The task is to find, among 12 crystals of space group I4/mmm, a crystal whose degree of spin polarisation near the Fermi level is 100.0 %, with a tolerance of 4.0 %. Each candidate is calculated in turn using r2SCAN in GPAW. As a guide, the table below shows the mean atomic mass of each candidate, known beforehand.

```
candidate	mean atomic mass (u)
BaCo2As2	81
VRh2Sn	94
K2CoF4	30
CrIn2F4	51
CaCo2As2	62
In2FeF4	52
Ni4Ir5	133
SrCo2As2	71
CuF	41
LuMn2Si2	68
Sr2VO4	41
CoCu8	63
```

Within crystals of space group I4/mmm, earlier calculations suggest that a higher mean atomic mass usually comes with a lower degree of spin polarisation near the Fermi level. That tendency guides which candidate is tried next.

We start with LuMn2Si2. Its degree of spin polarisation near the Fermi level is 29.9 %.

As the result lies below the target, the next choice is K2CoF4, with a lower mean atomic mass of 30 u. It gives 100.0 %.

This crystal is therefore the one we were looking for, and no further candidates need checking.